The task is to find, among 15 films with (010) faces, a crystal with an ionisation energy of 4.6 eV within 0.1 eV. We use PBE in VASP 6.6.1 and treat the candidates one by one. For each candidate, the band gap is already known from previous calculations. The table collects these values.

| candidate | crystal structure | film | band gap (eV) |
|---|---|---|---|
| Zn2Cd3Se3S2(010) | Cm | 4.2 Å | 2.2 |
| GaAlSb2(010) | Pmc2_1 | 15.2 Å | 0.6 |
| As2Te2S(010) | C2/m | 3.9 Å | 1.0 |
| Ga4As3P(010) | Cm | 4.0 Å | 1.6 |
| SiCO4(010) | Cc | 3.9 Å | 6.0 |
| HfO2(010) | Pca2_1 | 15.2 Å | 3.6 |
| Zn2Hg3Te4Se(010) | Cm | 4.5 Å | 1.5 |
| Cd4Te3Se(010) | Cm | 9.2 Å | 1.5 |
| Li2PdO2(010) | Immm | 3.8 Å | 1.3 |
| BaAu2PbO4(010) | C2/m | 7.6 Å | 0.2 |
| Zn2SnO4(010) | Pbam | 4.9 Å | 1.6 |
| YScAlInN4(010) | Cm | 3.5 Å | 1.5 |
| YTaPb2O6(010) | Amm2 | 6.2 Å | 3.3 |
| Si5Ge(010) | Imm2 | 11.7 Å, H-capped | 1.0 |
| Zn3Be3Se2S4(010) | Cm | 11.2 Å | 2.9 |

Earlier results for films with (010) faces show that those with a larger band gap mostly have a higher ionisation energy. This guides the choice of candidates.

We take YTaPb2O6(010) first and obtain an ionisation energy of 5.5 eV. Too high a value calls for a smaller band gap. With 2.2 eV, Zn2Cd3Se3S2(010) fits, and its calculation yields 5.9 eV. The result for Zn2Cd3Se3S2(010) moves away from the target, against the rule of thumb, so the band gap is not all that counts. We continue the search. We are above the target and move to GaAlSb2(010), whose band gap of 0.6 eV is smaller. This gives 4.6 eV. This crystal matches the target 4.6 eV and ends the search after three runs.